We have 16 crystals of three elements. We want one with a maximum zone-centre phonon frequency without LO shift of 137 cm⁻¹, give or take 20 cm⁻¹. Each candidate is calculated in turn, using vdW-DF-cx in SIESTA 5.4.2.

We already know the volume per atom of every candidate from earlier calculations. Here they are.

```
candidate	structure	volume per atom (Å³)
HfW3C2	P6_3/mmc	13.30
Ti3InN	Pm-3m	14.50
MgCuO2	P4/mmm	10.20
Ag3SBr	R3	21.95
CoNiSn8	C222	22.64
CrSBr	Pmmn	21.45
K2BrCl	R-3m	33.75
Ca4Bi2O	I4/mmm	26.02
BiSbBr6	C2	35.10
ScPdP	half-Heusler	17.63
Sc2Br3F3	R3	22.13
Ga2Te2Se	R-3m	25.56
NaCrS2	R-3m	17.68
MgZnSe2	P3m1	25.20
GeSnS2	Cmc2_1	22.74
LiCoO2	R-3m	8.06
```

Here a rule from crystals of three elements helps. As the volume per atom goes up, the maximum zone-centre phonon frequency without LO shift mostly goes down in these crystals. We choose accordingly. Candidate one is ScPdP, with a result of 265 cm⁻¹. Too high, so the next pick has a larger volume per atom. That is GeSnS2, at 22.74 Å³, and it comes out at 295 cm⁻¹. Against expectation, GeSnS2 moved us away from the target. The volume per atom does not settle everything. We continue the search. Since the value exceeds the target, the next candidate should have a larger volume per atom. This is Ca4Bi2O, at 26.02 Å³, which yields 332 cm⁻¹. The result for Ca4Bi2O moved away from the target. This goes against the rule of thumb. So the volume per atom is not all that counts. We carry on. Since the value exceeds the target, the next candidate should have a larger volume per atom. This is K2BrCl, at 33.75 Å³, which yields 150 cm⁻¹. We have found the crystal we were looking for. The search is over.